For W2Mo2Te7Se (P3m1), the biaxial strain in the (0001) plane is to be found at which the density equals 8.36 g/cm³ within 0.03 g/cm³. To this end, a series of calculations is performed in Quantum ESPRESSO 7.5 with rev-vdW-DF2. Runs were possible at -2, -1, 0, +1 and +2 % only, and the discussion below is confined to these settings.

The search begins at -2 %, where the result is 8.75 g/cm³.

At 0 %, the calculation gives 8.49 g/cm³. This setting was selected because the preceding value was too high and because stretching a crystal usually lowers its density.

From the last two runs, a linear estimate gives about +1.0 %. Of the available settings, +1 % lies closest, and it yields 8.37 g/cm³.

As this value is within the tolerance of the target, the search is concluded, having required three runs in total.